From a set of 8 crystals with the fluorite structure, a crystal with a lattice parameter a of 5.700 Å, allowing a deviation of 0.030 Å, is to be found. Each candidate is calculated individually in SevenNet at the SevenNet-0 level.

Known values of the mean atomic mass for the candidates are collected in the table below.

| candidate | mean atomic mass (u) |
|---|---|
| CuIr2 | 149.3 |
| ZrO2 | 41.1 |
| TiO2 | 26.6 |
| AuBi2 | 205.0 |
| TiH2 | 16.6 |
| HfO2 | 70.2 |
| CdF2 | 50.1 |
| RuSi2 | 52.4 |

Earlier results for crystals with the fluorite structure show that those with a higher mean atomic mass mostly have a larger lattice parameter a. This is used to guide the choice of candidates. A first calculation is made for TiO2, yielding 4.823 Å. This result is below the target, so a crystal with a higher mean atomic mass is taken next: HfO2, whose mean atomic mass is 70.2 u. It gives 5.075 Å. A higher mean atomic mass is sought in the next candidate because the last result lies below the target. This leads to CuIr2, with 149.3 u, which gives 5.686 Å. The target is thereby met within the tolerance, and this crystal is taken as the one looked for.